Finding the pressure that gives Ba2ZrSnO6 (Fm-3m) a chosen minimum direct gap

The task was to set the pressure so that Ba2ZrSnO6 (Fm-3m) had a minimum direct gap of 4.183 eV, within 0.020 eV. Calculations with WC in PySCF 2.15.1 answered it. A prior relaxation with r2SCAN supplied the crystal structures. The available settings were 0, 1.5, 3 and 4.5 GPa. No others could be used.

At 0 GPa, the first run gave 4.092 eV.

The first run had used the setting at one end of the range. Its result was too low. Only settings on one side were left. The next was 1.5 GPa. It gave 4.196 eV.

This lay within the tolerance of the target, so we stopped.

By interpolation, exactly 4.183 eV corresponded to about 1.31 GPa.